## MoS2 (P6_3/mmc): finding the number of layers that gives a target effective hole mass

We sought the number of layers at which the effective hole mass of MoS2 (P6_3/mmc) reaches 0.63 mₑ, within 0.01 mₑ. The effective hole mass was calculated with non-SCC DFTB+LJ in DFTB+. Before these calculations, the structures were relaxed with r2SCAN+D3(BJ). Only 1, 2, 3 and 5 layers are available as settings for the runs.

At 1 layer, the result is 0.82 mₑ. The first run, at one end of the range of settings, gave a value above the target. All remaining settings lay on one side of it. We therefore ran 3 layers next, which gave 0.63 mₑ. This lies within the tolerance, which ends the search after two runs.